The maximum atomic spin moment of Fe2CoAu (P4/mmm) as a function of the biaxial strain in the (110) plane

This section asks which biaxial strain in the (110) plane gives Fe2CoAu (P4/mmm) a maximum atomic spin moment of 2.70 μB, within 0.01 μB. Each run is a PBE calculation in VASP. Runs can be carried out at -4.5, -3, -1.5 and 0 % but not in between or beyond these settings.

The first run, at -3 %, gives 2.67 μB. This is too low, and a single run does not show which way to go, so a second run follows at -1.5 %. It gives 2.70 μB. Since this lies within the tolerance, no further runs are needed.